**Search for a specified electron affinity in films with (11-20) faces**

This section identifies which of 11 films with (11-20) faces reaches an electron affinity of 3.37 eV to within 0.10 eV. Each candidate is calculated in turn with PW91 in GPAW. The calculations start from structures previously relaxed with PBEsol. For each candidate, the band gap from earlier calculations is given below.

| candidate | crystal structure | film | band gap (eV) |
|---|---|---|---|
| ZnCd2Te3(11-20) | P3m1 | 9.0 Å | 1.645 |
| Li2HCl(11-20) | R-3m | 5.0 Å | 3.355 |
| AlGaInSb3(11-20) | P3m1 | 4.4 Å | 1.160 |
| Ga2PN(11-20) | P3m1 | 7.0 Å | 1.151 |
| ZnHgSeS(11-20) | P3m1 | 6.0 Å | 1.639 |
| AlInP2(11-20) | P3m1 | 18.0 Å | 1.315 |
| InN(11-20) | wurtzite | 3.5 Å | 1.247 |
| Al2SbP(11-20) | R3m | 8.2 Å | 0.926 |
| BaCaF4(11-20) | R-3m | 10.3 Å | 5.376 |
| GaIn2As2P(11-20) | P3m1 | 8.3 Å | 1.106 |
| ScGaN2(11-20) | P3m1 | 6.7 Å | 2.025 |

For films with (11-20) faces, earlier results indicate that the electron affinity is mostly smaller where the band gap is larger. This trend guides the search. The first candidate is Li2HCl(11-20), with a calculated electron affinity of 1.75 eV. The value is too low. We therefore turn to InN(11-20), whose band gap is smaller at 1.247 eV, and obtain 4.30 eV. Linear estimation from the last two results points to a band gap of about 2.016 eV. We take ScGaN2(11-20), whose band gap of 2.025 eV is the closest available, and obtain 2.51 eV. A straight line through the two most recent results meets the target at a band gap near 1.651 eV. The nearest remaining candidate, ZnCd2Te3(11-20) with 1.645 eV, gives 3.62 eV. No untried candidate has a band gap in the interval from 1.645 eV to 2.025 eV, which is where the results and the search rule locate the wanted crystal. The search therefore stops here. The nearest result was that of ZnCd2Te3(11-20), 3.62 eV.